CoCu (R-3m): adjusting strain along [11-20] under uniaxial stress to reach a wanted density

For CoCu (R-3m), we look for the strain along [11-20] under uniaxial stress that brings the density to 8.751 g/cm³, allowing a tolerance of 0.004 g/cm³. Each run is a calculation with MEAM in LAMMPS 22 Jul 2025. We should keep in mind that runs can only be made at the following settings: -1.5, -0.75, 0, +0.75 and +1.5 %.

A first run at +1.5 % yields 8.718 g/cm³.

The value so far is too low. Since stretching a crystal usually lowers its density, the next setting should lie on the side this indicates, and so we take 0 %, which gives 8.760 g/cm³.

The target lies between the results at 0 % and +1.5 %, so we try +0.75 %, which lies between them. It gives 8.739 g/cm³.

So the search stops short. The results for 0 % and +0.75 %, which are adjacent settings, bracket the target of 8.751 g/cm³, but neither is close enough. Of the two, 0 % comes nearer, at 8.760 g/cm³. Drawing a straight line between them, the target would be reached at about +0.32 %.